## Matching a wanted mean nearest-neighbour distance within a set of crystals that contain oxygen

This brief records a search among 13 crystals that contain oxygen for a mean nearest-neighbour distance of 1.6819 Å (tolerance 0.0200 Å). Each candidate is calculated in turn with GPAW 26.7.0 at the r2SCAN level.

Known values of mean atomic mass for the candidates are listed in the following table.

| candidate | mean atomic mass (u) |
|---|---|
| TiSiO4 (Pmc2_1) | 23.3 |
| KLaSn2O6 (P4/mmm) | 51.1 |
| SiSn3O8 (Immm) | 42.7 |
| BaMgCdTeO6 (F-43m) | 49.8 |
| K3AuO (Pm-3m) | 66.1 |
| BaPbO3 (I4/mcm) | 78.5 |
| Mg3ZnO4 (Pm-3m) | 25.3 |
| SnO2 (fluorite) | 50.2 |
| BaSrPb2O6 (P4/mmm) | 73.5 |
| Ba2TiSnO6 (P4/mmm) | 53.7 |
| KCdHCO3 (P-6m2) | 30.4 |
| Ba2CoMoO6 (Fm-3m) | 52.6 |
| WBi2O6 (Cmce) | 77.5 |

In earlier results for crystals that contain oxygen, the mean atomic mass and the mean nearest-neighbour distance mostly rise together, so that a higher mean atomic mass tends to accompany a larger mean nearest-neighbour distance. This informs the choice of candidate.

The search starts with Mg3ZnO4, and the result is 2.1135 Å.

The value lies above the target. Moving to a lower mean atomic mass, the next choice is TiSiO4 (mean atomic mass: 23.3 u), with the result 1.6850 Å.

With this result inside the tolerance, the crystal is identified and the search stops.